Tuning the strain normal to the plane of NbFeO4 (P2/c) by biaxial strain in the (001) plane

To find the biaxial strain in the (001) plane at which NbFeO4 (P2/c) has a strain normal to the plane of -0.94 % within 0.20 %, runs at several settings are calculated with PBEsol in VASP. Calculations are available only at -2, -1, +1 and +2 %.

The search begins at -2 %, which gives 1.86 %. The value found up to this point is too high. A crystal that is stretched in a plane usually gets thinner across it, so the search moves to -1 %, where the result is 0.92 %. A linear estimate from the two latest runs gives about +1.0 %. Running at +1 %, the closest available setting, yields -0.90 %. Since the value is now within the tolerance, no further runs are needed. The search took three runs in all.